**Tuning the band gap of SiGeSn2O8 (Cmmm) by pressure**

This page records a search for the pressure that brings the band gap of SiGeSn2O8 (Cmmm) to 3.75 eV (tolerance 0.02 eV), using HSE06@PBE as implemented in GPAW 26.7.0. The geometries were taken from an earlier relaxation performed with PBEsol. Calculations are available only at 0, 2, 4 and 8 GPa.

A first calculation at 2 GPa gives a value of 3.43 eV. A second run at 0 GPa is needed to find the direction, since the value so far is too low. It returns 3.31 eV. A straight line through the last two runs reaches the target at about 7.3 GPa. The nearest available setting, 8 GPa, gives 3.74 eV. The tolerance is satisfied with this run, which concludes the search after three runs.